Finding the pressure at which CoAg (R-3m) reaches a target maximum atomic spin moment

At which pressure does the maximum atomic spin moment of CoAg (R-3m) come to 1.69 μB, within 0.01 μB? This is determined with LDA in the unnamed code. Before the calculations, each structure was relaxed with PBEsol. The accessible settings are limited to 0, 2, 4, 6 and 8 GPa.

The calculation at 0 GPa comes first and gives 1.71 μB. The first run, at the limit of the available settings, gave too high a value. Only the settings on one side are left, and 4 GPa is tried next: 1.67 μB. A straight line through the last two runs reaches the target at about 2.0 GPa. The nearest available setting, 2 GPa, gives 1.69 μB. The target of 1.69 μB is thus met within tolerance, after three runs.